### Si3Ge5 (P3m1): minimum direct gap against biaxial strain in the (0001) plane

Runs with r2SCAN in VASP are used to find the biaxial strain in the (0001) plane at which Si3Ge5 (P3m1) reaches a minimum direct gap of 0.268 eV. A deviation of up to 0.030 eV is accepted. Calculations can be done for -1.2, 0, +1.2 and +2.4 % and for no other setting.

First run: at 0 %, the value is 0.659 eV.
Too high so far. To find the direction, we try -1.2 %. The result is 0.851 eV.
A linear estimate from the last two runs points to about +2.4 %. We run at +2.4 %, the closest setting available. The result is 0.275 eV.
This is close enough to the target of 0.268 eV. The search is complete.